## Choosing the strain along the line at right angles to a shortest lattice vector under uniaxial stress that gives NbSe2 (single layer) a target mean nearest-neighbour distance

The mean nearest-neighbour distance of NbSe2 (single layer) is to be brought to 2.5998 Å, within 0.0009 Å, by choosing the strain along the line at right angles to a shortest lattice vector under uniaxial stress. Calculations use PBEsol in SIESTA. Only the settings -2.4, -1.2, 0, +1.2 and +2.4 % are available for calculation.

A first calculation at 0 % gives 2.6083 Å.

The search has so far given a value that is too high. We used the fact that stretching a crystal usually moves its atoms apart to choose the next setting. That setting is -1.2 %. The result is 2.5995 Å.

The target is met at -1.2 %, with 2.5995 Å. In total, two runs were made.